# Which biaxial strain in the plane normal to [001] gives GaN (wurtzite) the volume per atom we want

Using r2SCAN in the unnamed code, we look for the biaxial strain in the plane normal to [001] at which GaN (wurtzite) reaches a volume per atom of 11.51 Å³, allowing 0.01 Å³ either way. Only a fixed set of settings is available for runs, namely -3.95, -3.37, -1.74, -1.22, -0.28, 0, +0.47, +0.79, +0.95, +1.53 and +4.69 %.

The first result, at 0 %, is 11.37 Å³.
We know that stretching a crystal usually gives it more volume. With the current value too low, that points toward +0.47 %, which comes out at 11.45 Å³.
Drawing a straight line through the last two results puts the target near +0.82 %. We run the closest setting, +0.79 %, and get 11.51 Å³.
The target of 11.51 Å³ is met within the tolerance, and the search ends here.